# Search among crystals of four elements for a given maximum zone-centre phonon frequency without LO shift

Using PET-OMat-S in UPET, candidates from 11 crystals of four elements are calculated in turn to find a maximum zone-centre phonon frequency without LO shift of 680.4 cm⁻¹, within 20.0 cm⁻¹. Known mean atomic mass of each candidate:

| candidate | structure | mean atomic mass (u) |
|---|---|---|
| CsLu2AsC | P4mm | 114.0 |
| HfTi2MoSi4 | Pm | 60.3 |
| TaNb4C2N3 | P-6m2 | 61.9 |
| HfW2SiO10 | Pmm2 | 52.4 |
| Li3PdRu3O8 | R-3m | 37.2 |
| Na4CrPtF12 | R-3m | 31.5 |
| Ga5AsP3N | Cm | 53.0 |
| Ca2ZrPbO6 | P4/mmm | 47.5 |
| CrFeCo4Ge2 | R-3m | 61.1 |
| Ti6FeTeS | P-6 | 55.9 |
| Cd2GePbAs4 | I-4 | 100.5 |

Among crystals of four elements, a higher mean atomic mass has mostly gone with a lower maximum zone-centre phonon frequency without LO shift in earlier results, so that guides which candidate to try.

First candidate: CrFeCo4Ge2, with a maximum zone-centre phonon frequency without LO shift of 265.8 cm⁻¹. That is below the target, so the next candidate should have a lower mean atomic mass: Na4CrPtF12, whose mean atomic mass is 31.5 u. It gives 668.5 cm⁻¹. Close enough to 680.4 cm⁻¹, so this crystal is the one looked for.